Using tblite 0.8.0 and GFN1-xTB, we search for the pressure at which Ga2InAs3 (Imm2) reaches a lattice parameter a of 4.063 Å within 0.002 Å. Calculations are available only at the following settings: 0, 0.5, 1, 1.5 and 2 GPa.

We begin at 0 GPa and obtain 4.103 Å. Recall that pressure usually shortens the lattice parameters. The value so far being too high, the next run takes 1 GPa, and the result is 4.081 Å. Drawing a straight line through the last two points gives an estimate of about 1.82 GPa. We run the nearest setting, 2 GPa, and get 4.062 Å. This is within the tolerance, so the search ends.